Tuning the density of Y2GaInO6 (P-6m2) by pressure

I wanted to find the pressure at which Y2GaInO6 (P-6m2) had a density of 5.98 g/cm³, to within 0.01 g/cm³, and ran PET-OMAD-S calculations in UPET 0.3.1 to find it. The calculations could only be run at 0, 1.5, 3 and 6 GPa.

At 0 GPa, the first result was 5.77 g/cm³. The result so far was too low, and pressure raises the density. That pointed to 1.5 GPa as the next setting, which gave 5.83 g/cm³. Drawing a straight line through the last two results put the target at roughly 5.2 GPa, so I ran the closest available setting, 6 GPa. It gave 5.98 g/cm³. With that run inside the tolerance, the search was complete after three runs.

The runs described above, in the order they were made, were as follows:

| pressure (GPa) | density (g/cm³) |
|---|---|
| 0 | 5.77 |
| 1.5 | 5.83 |
| 6 | 5.98 |